We search 13 crystals that contain germanium for a crystal whose band gap is 2.5 eV to within 0.1 eV. Each candidate is calculated separately with PBEsol, using ABINIT. All calculations start from structures previously relaxed with PBE. The table gives the known mean atomic mass of every candidate.

| candidate | structure | mean atomic mass (u) |
|---|---|---|
| GeSnO4 | I-4m2 | 43 |
| GeO2 | P3_221 | 35 |
| Si4GeSnN8 | Pm | 30 |
| SiGe | R-3m | 50 |
| Si5Ge3 | P-43m | 45 |
| GeSn | NiAs type | 96 |
| TaGe | zinc blende | 127 |
| TiGe | NiAs type | 60 |
| Si7Ge | P-43m | 34 |
| Si4GeC5 | Cm | 25 |
| Li2GeTeO6 | R3 | 31 |
| Ge3Sn | P3m1 | 84 |
| Si5Ge | P3m1 | 36 |

For crystals that contain germanium, earlier results suggest that the band gap is mostly smaller where the mean atomic mass is higher. We use this as a guide.

Starting with Ge3Sn, we obtain 0.0 eV. The value is too low. Si4GeSnN8, whose mean atomic mass is lower at 30 u, comes next and gives 2.6 eV. That is within the tolerance, so the search ends with this crystal.